Question: which of 14 crystals of 5 elements has a band gap of 4.41 eV, within 0.20 eV? The band gap is calculated for one candidate at a time, with HSE06 in VASP 6.6.1. Structures used here were first relaxed at the r2SCAN level.

The mean atomic mass, already known, is listed for each candidate:

| candidate | mean atomic mass (u) |
|---|---|
| SrCaZrTiO6 (F-43m) | 36.28 |
| BaSrNbAlO6 (F-43m) | 44.08 |
| TiSi2Ge4SnO16 (Pmm2) | 32.05 |
| Al2In4B2Sb7As (Amm2) | 91.38 |
| RbSrCO3F (P-6m2) | 36.01 |
| ZnCdSnPbAs4 (I-4) | 100.42 |
| RbKSn8P6O24 (R3) | 41.10 |
| ScAlSnPbO6 (R3) | 49.38 |
| CdCu2SnTeSe3 (Amm2) | 90.34 |
| LaAg2SbSe2O2 (P4mm) | 83.29 |
| Cu2HgGeTe3S (Cm) | 101.90 |
| ZrHfTiRuN4 (Pm) | 59.33 |
| MgCdHg2SeS3 (Pm) | 89.13 |
| Sr2Li2SeSF2 (P4mm) | 42.27 |

For crystals of 5 elements, earlier results link a higher mean atomic mass with a smaller band gap in most cases. Candidates are picked with this in mind. The first calculation, for RbSrCO3F, gives 5.96 eV. To bring the value down, ZrHfTiRuN4 is chosen (mean atomic mass 59.33 u, higher). Result: 0.00 eV. A straight line through the last two results puts the target at a mean atomic mass of about 42.07 u. Nearest among those left is Sr2Li2SeSF2 (42.27 u), which gives 4.32 eV. Done after three runs. Sr2Li2SeSF2 gives 4.32 eV, close enough to 4.41 eV.